The goal is the biaxial strain in the (0001) plane at which Si3Ge4 (R3m) has a density of 4.297 g/cm³, to within 0.020 g/cm³. Each run uses PET-MAD-S 1.6 in UPET. Runs are possible only at -3.6, -2.4, -1.2 and 0 %.

Start at 0 %. This gives 4.114 g/cm³. The result is too low, and stretching a crystal usually lowers its density. So -2.4 % is the next setting. It yields 4.267 g/cm³. The last step went the right way, but not far enough. We go further, to -3.6 %, and get 4.348 g/cm³. No available setting works. The results for -3.6 % and -2.4 % straddle the target of 4.297 g/cm³, yet neither is within the tolerance. We report -2.4 %, which gives 4.267 g/cm³. A linear estimate places the target at about -2.8 %.